Let's find the share of Co replaced by Ru at which the lattice parameter c of Co3Ni2Si10 (Immm) hits 19.334 Å, within 0.040 Å. We use Quantum ESPRESSO 7.5 with PBE for each run. The list of possible settings is short: 0, 33.3, 66.7 and 100 %. Nothing outside that list can be run.

Starting at 100 %, we get 19.482 Å. Starting at the edge of the available settings gave a value above what we want. Nothing lies past that edge, so the search can only continue inward, with 66.7 %. That run gives 19.447 Å.

We keep going in the same direction, to 0 %, since the last step didn't reach the target. The result is 19.009 Å. The runs at 0 % and 66.7 % bracket the target. At 33.3 %, between them, we get 19.240 Å. There is no setting left to try. Between 33.3 % and 66.7 %, which are neighbours, the result passes 19.334 Å, but both runs fall outside the tolerance. We report 33.3 % as the closest, with 19.240 Å, and note that a straight line between the two results gives about 48 %.